Selecting among crystals of 5 elements by band gap

The aim is to find which of 11 crystals of 5 elements has a band gap of 1.2 eV, to within 0.2 eV. The band gap is calculated with HSE06@PBE in GPAW, one candidate at a time. All crystal structures were relaxed beforehand with PBEsol. Known values of mean atomic mass for the candidates are as follows.

| candidate | structure | mean atomic mass (u) |
|---|---|---|
| ZrHfSi2Ge4O16 | C2/m | 36 |
| CsRbSnPbCl6 | P2/m | 76 |
| MgZnCd4Te4Se2 | P3m1 | 101 |
| SrCaHfSnO6 | F-43m | 52 |
| ZrHfSiGeO8 | I-4m2 | 42 |
| ZrHfGeSnO8 | Pm | 49 |
| Mg4Hf2SiGeN8 | P1 | 42 |
| K2SnPbIBr5 | Pmmm | 93 |
| BaSrZnTeO6 | F-43m | 51 |
| Al4GaIn3As2P6 | Pm | 54 |
| MgAlGa3CdO8 | R3m | 36 |

Earlier results for crystals of 5 elements show that those with a higher mean atomic mass mostly have a smaller band gap. This trend, which holds for crystals of 5 elements, guides the choice of candidates.

1. The first candidate is BaSrZnTeO6, with a band gap of 2.8 eV.
2. The result is above the target, which points to a crystal with a higher mean atomic mass. CsRbSnPbCl6, whose mean atomic mass is 76 u, gives 2.1 eV.
3. This is too high, so the next candidate has a higher mean atomic mass: K2SnPbIBr5, with 93 u. It gives 1.0 eV.

Being within the tolerance, this crystal satisfies the search, and no further candidates are examined.